**Finding a crystal with a wanted mean nearest-neighbour distance among crystals of space group P6_3/mmc that contain carbon**

The question is which of 15 crystals of space group P6_3/mmc that contain carbon has a mean nearest-neighbour distance of 2.088 Å, within 0.030 Å. We calculate the mean nearest-neighbour distance with PET-OMAD-S in UPET, one candidate at a time. The following table lists the mean atomic mass of each candidate, known before the search.

| candidate | mean atomic mass (u) |
|---|---|
| AlMo4C3 | 55.85 |
| Zr3AlC2 | 54.11 |
| Ti2InC | 55.64 |
| Zr3Al3C5 | 37.70 |
| Zr2Al3C4 | 34.60 |
| AlC | 19.50 |
| Na2CO3 | 17.66 |
| ZrTi2C | 49.74 |
| Sc2InC | 54.19 |
| AlMo3C2 | 56.48 |
| Nb2SnC | 79.13 |
| LuAl3C3 | 41.71 |
| VC | 31.48 |
| InCN2 | 38.71 |
| Hf2CS | 100.26 |

A useful guide comes from earlier results for crystals of space group P6_3/mmc that contain carbon: where the mean atomic mass is higher, the mean nearest-neighbour distance is mostly larger as well.

For the first candidate, Hf2CS, the result is 2.364 Å. Since the value is too high, we picked Nb2SnC, which has a lower mean atomic mass of 79.13 u. The result is 2.380 Å. For Nb2SnC the value went the wrong way, which shows that the mean atomic mass alone does not decide the outcome. Since the value is too high, we picked AlMo4C3, which has a lower mean atomic mass of 55.85 u. The result is 2.198 Å. A straight line through the last two results puts the target at a mean atomic mass of about 41.78 u. Of the remaining candidates, LuAl3C3 (41.71 u) comes nearest, and it gives 2.078 Å. With this value inside the tolerance, the search is complete and this crystal is the answer.